Which of 12 crystals that contain chlorine has a volume per atom of 36.2 Å³, within 0.6 Å³? I calculate the volume per atom with PBEsol in GPAW 26.7.0, one candidate at a time. Each candidate's mean atomic mass is known beforehand and appears below.

```
candidate                mean atomic mass (u)
LiInCl4 (R-3m)                           43.9
K2TeBr3Cl3 (R3m)                         61.3
GeSnPCl (R3m)                            64.4
Mg2Ge2N3Cl3 (R3)                         34.2
CsTlCl3 (Fm-3m)                          88.7
MgCl2 (P6_3/mmc)                         31.7
CdPtCl6 (R-3)                            65.0
Cs2YAgCl6 (Fm-3m)                        67.5
Cs4NaLiSb2Cl12 (I4/mmm)                  61.5
LaCeCl6 (P-6)                            61.5
Cs2Pb2BrCl5 (I4/mmm)                     93.7
Rb5Br2Cl3 (Immm)                         69.3
```

In earlier results for crystals that contain chlorine, the volume per atom mostly rises with the mean atomic mass, so a higher mean atomic mass points to a larger volume per atom. I picked candidates on that basis. My first calculation is for CdPtCl6 and gives 22.3 Å³. Too low, so next comes Cs2Pb2BrCl5 with a higher mean atomic mass of 93.7 u, giving 36.1 Å³. It matches the target of 36.2 Å³, so the search ends with this crystal.